Calculations with PBE, performed in VASP, are used to locate the biaxial strain in the (001) plane at which Sr2ZrVO6 (P4/mmm) has a density of 5.03 g/cm³, within 0.02 g/cm³. Within this study, a crystal can be computed at 0, +1.5, +3 and +4.5 % only.

The search begins at 0 %, where the result is 5.25 g/cm³.

It is well established that stretching a crystal usually lowers its density. As the current result was too high, the setting +3 % was the sensible next choice, and it returned 5.03 g/cm³.

The result falls within the tolerance, which concludes the search.